We look for an ionisation energy of 5.336 eV, within 0.040 eV, among 12 films that contain selenium. The candidates are calculated one after the other with PBEsol, run in the unnamed code. We start from values found in earlier calculations. The following table gives the band gap for each candidate.

| candidate | crystal structure | film | band gap (eV) |
|---|---|---|---|
| Cu4SeO(110) | P-43m | 13.2 Å | 0.4 |
| ZnGaAgSe3(010) | Cm | 8.0 Å | 1.5 |
| Hf2Ti2SeO7(100) | – | 12 Å, Se at the surface | 1.3 |
| Zn4HgTe2Se3(11-20) | R3m | 8.3 Å | 1.4 |
| Cu2SiSe3(010) | Cc | 17.4 Å | 0.3 |
| InCuSe2(11-20) | R3m | 6.1 Å | 0.3 |
| ZnAl4As4Se(11-20) | R3m | 6.0 Å | 0.4 |
| Zn2BeSe2S(11-20) | P3m1 | 7.6 Å | 2.5 |
| Zn2Cd2SeS3(11-20) | R3m | 6.0 Å | 1.9 |
| Sb4Te3Se3(010) | C2/m | 4.2 Å | 1.3 |
| Cd2SeS(110) | I-42d | 4.2 Å | 2.0 |
| Ge2SnTe2Se(010) | Cm | 10.4 Å | 0.4 |

A trend from earlier results guides the choice. Among films that contain selenium, those whose band gap is larger mostly have an ionisation energy that is higher.

The search opens with Zn2Cd2SeS3(11-20), whose ionisation energy turns out to be 5.833 eV.

Too high. To bring the value down, we move to a smaller band gap. The next candidate is Sb4Te3Se3(010) with 1.3 eV, and it gives 5.070 eV.

A straight line through the last two results puts the target at a band gap of about 1.5 eV. Of the crystals left, ZnGaAgSe3(010) comes nearest, with 1.5 eV. It gives 5.599 eV.

Drawing a straight line through the last two results, we expect the target near a band gap of 1.4 eV. The closest remaining candidate is Zn4HgTe2Se3(11-20) at 1.4 eV, and it gives 5.324 eV.

The result lies within the tolerance, so we have found the crystal we wanted after four runs.